Screening of crystals that contain aluminium for a target minimum direct gap

It is to be found which of 15 crystals that contain aluminium reaches a minimum direct gap of 0.43 eV to within 0.10 eV. For this, AM05 calculations in SIESTA are run on one candidate at a time. Before the values were calculated, the structures were relaxed with PBEsol. The mean atomic mass of each candidate is already known and is listed below.

```
candidate,structure,mean atomic mass (u)
GaAlSb2,P3m1,85.1
Al5GaP6,P31m,32.5
ScAlInN3,Imm2,38.1
GaAlN2,P3m1,31.2
ScAl2N3,P3m1,23.5
Al5InN6,P3m1,27.8
YScAl2N4,Pmmm,30.5
CaHfAl2O6,R32,36.9
AlGa3In2P6,P3m1,54.3
MgAlGaO4,Imma,26.4
AlGaInSb3,Imm2,96.1
LaAlO3,P-3m1,42.8
AlGaO3,C2/m,28.9
YAlO3,P6_3/mmc,32.8
Al3In2N5,R-3m,38.1
```

Earlier results for crystals that contain aluminium show that those with a higher mean atomic mass mostly have a smaller minimum direct gap. This trend is used to guide the choice of candidates.

A first calculation was made for Al5InN6, giving 1.52 eV.

That is too high, so the next candidate should have a higher mean atomic mass: LaAlO3, with a mean atomic mass of 42.8 u. It gives 2.74 eV.

Contrary to the rule of thumb, LaAlO3 gave a value further from the target, which shows that the mean atomic mass does not decide the matter alone. The search was then continued. Since the result was too high, GaAlSb2 was chosen next for its higher mean atomic mass of 85.1 u. A value of 0.41 eV was obtained.

The target of 0.43 eV is met by this crystal, so the search is ended here.